## Finding the right thickness of a film with (100) faces for the minimum direct gap of SnO2 (rutile)

At what thickness of a film with (100) faces does the minimum direct gap of SnO2 (rutile) reach 1.704 eV, within 0.030 eV? Calculations with PBE in GPAW answer the question. Runs were possible at a fixed set of values, namely 4.8, 7.2, 9.6 and 12 Å.

We start at 12 Å. The result is 1.377 eV. The first result, from an end of the range, was too low. All remaining settings lie on one side of it. The next choice is 9.6 Å. That run returns 1.509 eV.

The step helped, but it fell short. We go further, to 4.8 Å. There the value is 1.912 eV. The target lies between the results at 4.8 Å and 9.6 Å. So the next run is at 7.2 Å, between the two. It gives 1.685 eV. The value falls within the tolerance. With four runs, the search is complete.